### Finding a crystal with a given mean nearest-neighbour distance among crystals that contain silver

The question was which of 11 crystals that contain silver reaches a mean nearest-neighbour distance of 2.4663 Å within 0.0200 Å, and we answered it by calculating one candidate at a time with PBEsol in GPAW. The candidates and their known mean atomic mass are as follows.

\begin{tabular}{lrr}
\hline
candidate & structure & mean atomic mass (u) \\
\hline
CsAgCl2 & Cmcm & 78 \\
CrAgS2 & P-3m1 & 56 \\
Rb2InAgBr6 & Fm-3m & 87 \\
ZnAg2O4 & I4\_1/a & 49 \\
Al3Ga3Ag2 & P-4m2 & 63 \\
GaInAg2Se4 & I-4 & 90 \\
InAgTeS & I2\_12\_12\_1 & 96 \\
InAg & Cmmm & 111 \\
AgBr & rock salt & 94 \\
TiAgRhRu & F-43m & 90 \\
RbAgO & I4/mmm & 70 \\
\hline
\end{tabular}

Among crystals that contain silver, a higher mean atomic mass has mostly gone with a larger mean nearest-neighbour distance in earlier results, and this guides which candidate to try. The first candidate is Al3Ga3Ag2, whose mean nearest-neighbour distance comes out as 2.8314 Å. This is too high, so we turned to a crystal with a lower mean atomic mass: ZnAg2O4, whose mean atomic mass is 49 u, gives 2.0034 Å. The last two results, taken on a straight line, call for a mean atomic mass near 57 u, and the best match remaining, CrAgS2 with 56 u, gives 2.4765 Å. That is close enough to the target, 2.4663 Å, and the search ends with this crystal after three runs.